### The biaxial strain in the (0001) plane at which MgSe (wurtzite) attains a given basal-plane lattice thermal conductivity at 300 K

Calculations with PBEsol in VASP serve to find the biaxial strain in the (0001) plane at which the basal-plane lattice thermal conductivity at 300 K of MgSe (wurtzite) equals 16.79 W/(m K) within 0.06 W/(m K). Calculations are available only at -2, -1, 0, +1 and +2 %.

The search starts at 0 %, which gives 16.01 W/(m K). The value falls short of the target, and the way to go is not yet known. A run at +2 % gives 16.77 W/(m K). With this value inside the tolerance, no further runs are needed.